**Density among crystals of space group C2/m**

We search 13 crystals of space group C2/m for a density of 16.40 g/cm³, within 0.20 g/cm³, calculating one candidate at a time with PBE in CP2K 2026.2. The known mean atomic mass of the candidates is as follows.

| candidate | mean atomic mass (u) |
|---|---|
| TiW4 | 156.65 |
| HfGa4O8 | 45.03 |
| Ta2O5 | 63.13 |
| GaIn2Sb2P | 95.64 |
| Sc5Al2Sb7 | 80.79 |
| IrTe2 | 149.14 |
| AlInCu2O4 | 41.61 |
| Sr4NbRhO8 | 48.16 |
| Sc3GaN4 | 32.58 |
| CoGe | 65.78 |
| Zr3CN2 | 52.28 |
| NbP2 | 51.62 |
| Ti2VCN2 | 31.12 |

Since earlier results for crystals of space group C2/m mostly pair a higher mean atomic mass with a higher density, the candidates are chosen accordingly.

A first calculation for GaIn2Sb2P gives 5.83 g/cm³. This is too low, so a crystal with a higher mean atomic mass is next: TiW4, with a mean atomic mass of 156.65 u. It gives 16.27 g/cm³. This crystal meets the target of 16.40 g/cm³ within the tolerance, and the search stops.